It is asked at which thickness of a film with (100) faces the mean nearest-neighbour distance of TaNbAsP (Imm2) reaches 2.4852 Å, within 0.0010 Å. The question is answered by calculations with PET-MAD-S 1.6 in UPET. The settings open to calculation are restricted to 5.1, 6.7, 8.4 and 10.1 Å.

A value of 2.4778 Å results from the first run, at 5.1 Å.

The first run was made at the outermost setting available, and the value it gave lies below the target. Only settings on one side therefore remain, and the next run is made at 6.7 Å, which gives 2.4857 Å. This value lies within the tolerance of the target, so the search is concluded after two runs.